At which pressure does the band gap of PbAs2S4 (Pnma) come to 0.523 eV, within 0.010 eV? We find out with PBE in GPAW. We restrict the search to the settings we can compute, which are 0, 1.5, 3 and 6 GPa.

At 0 GPa the calculation gives 0.784 eV. The first run used a setting at one end of the range and gave a value that is too high. Only settings on one side remain. The next run therefore uses 1.5 GPa, which gives 0.682 eV. We draw a straight line through the last two results. It hits the target near 3.8 GPa. We run at 3 GPa, the closest setting, and get 0.625 eV. The last two runs give a linear estimate of about 5.7 GPa. We choose 6 GPa, the closest setting, and find 0.527 eV. The result is within the tolerance, so no further run is needed.